Goal: a volume per atom of 19.992 Å³ for NaTlO (P6_3mc), within 0.030 Å³, set by biaxial strain in the (0001) plane. All runs are r2SCAN calculations in VASP. The answer must come from runs at -0.5, 0, +0.5 and +1 %, since these are the only settings that can be computed.

Run 1 is at +0.5 %: 20.166 Å³. The current value is too high, and stretching a crystal usually gives it more volume. The search therefore moves to -0.5 %. The result there is 19.823 Å³. The last two runs, joined by a straight line, meet the target at roughly -0.01 %. The next run is at 0 %: 19.994 Å³. With this result inside the tolerance, the search ends. It took three runs.